Target for Mg2ZnO3 (C2/m): density of 4.46 g/cm³, tolerance 0.01 g/cm³. The setting varied is biaxial strain in the (001) plane. Calculations use MACE-MPA-0 in MACE 0.3.16. We can compute at -1.5, -0.75, 0, +0.75 and +1.5 %, and at no setting in between.

The first calculation, at -1.5 %, returns 4.66 g/cm³. Current result: too high. Because stretching a crystal usually lowers its density, -0.75 % is the setting to try next. The run gives 4.61 g/cm³. Straight-line estimate: +1.50 %. Next run at +1.5 %, the nearest available, returns 4.47 g/cm³. This is within tolerance of the target, so the search ends.